To find, among 13 crystals of space group Cm, the one with a volume per atom of 11.134 Å³, within 0.600 Å³, I calculated the candidates one by one using r2SCAN in VASP 6.6.1. The table below lists the mean atomic mass of each candidate, which was already known.

| candidate | mean atomic mass (u) |
|---|---|
| InBN2 | 38.41 |
| Cd2Pb3Te4Se | 143.58 |
| AlGaAsN | 46.41 |
| MgZn2CdS4 | 49.46 |
| TaNbW2Si5 | 86.88 |
| Zr3Hf3S2N6O | 64.89 |
| Zr3NbW2N6 | 68.19 |
| Al3In3As5P | 69.25 |
| Ta3V3B8 | 55.87 |
| Al2In4As3P3 | 69.24 |
| Ga4Sb2AsP | 78.54 |
| Ti3CrCN3 | 31.20 |
| Mg3ZnSeS3 | 39.18 |

The choice was guided by earlier results for crystals of space group Cm, where those with a higher mean atomic mass mostly also have a larger volume per atom. For Ti3CrCN3, the first one I calculated, the result was 9.505 Å³. To bring the value up, the next candidate needed a higher mean atomic mass, so I took InBN2 (38.41 u), which gave 11.352 Å³. This is therefore the crystal the search was meant to find, reached after two runs.